The task is to find, among 14 crystals that contain potassium, one with a band gap of 2.051 eV within 0.200 eV. The band gap is calculated with r2SCAN in GPAW 26.7.0, candidate by candidate. Before these calculations, all structures had been relaxed with PBE.

For guidance, the table gives the mean atomic mass of every candidate, already known.

| candidate | mean atomic mass (u) |
|---|---|
| K2Cd2SbP (P3m1) | 75.96 |
| KTaO3 (R3m) | 53.61 |
| KBH4 (F-43m) | 8.99 |
| KNaTaNbO6 (R3) | 43.19 |
| K3Sb (P6_3/mmc) | 59.76 |
| K2Sn2SbP (P3m1) | 78.06 |
| Cs3KBr4 (Im-3m) | 94.68 |
| KZnF3 (cubic perovskite) | 32.29 |
| K4Ag2SbAs (Amm2) | 71.10 |
| KF (rock salt) | 29.05 |
| K2NaAlAs2 (Ibam) | 46.34 |
| K2TaNbO6 (Fm-3m) | 44.80 |
| CsK3Ag2Bi2 (Pm) | 110.49 |
| K2MgZnF6 (Fm-3m) | 28.19 |

In earlier results for crystals that contain potassium, the band gap is mostly smaller where the mean atomic mass is higher. This is used to pick candidates.

The first calculation, for K2Sn2SbP, gives 0.366 eV. This is too low, so next is a crystal with a lower mean atomic mass: K3Sb, with 59.76 u. It gives 0.760 eV. Too low. We move to a lower mean atomic mass and take K2TaNbO6 (44.80 u), which gives 2.182 eV. This crystal fits the target within tolerance, so the search stops here.